Using VASP with r2SCAN, a series of runs is made to locate the biaxial strain in the (001) plane at which the mean nearest-neighbour distance of TaNb3As2P2 (Pmm2) matches 2.5451 Å to within 0.0020 Å. The available runs are restricted to -3.6, -2.4, -1.2 and 0 %.

At 0 %, the starting point, the result is 2.5670 Å. The value so far is too high. Since stretching a crystal usually moves its atoms apart, the next setting lies on the side this indicates, and −2.4 % gives 2.5437 Å. This is within tolerance of the target, so the search ends here.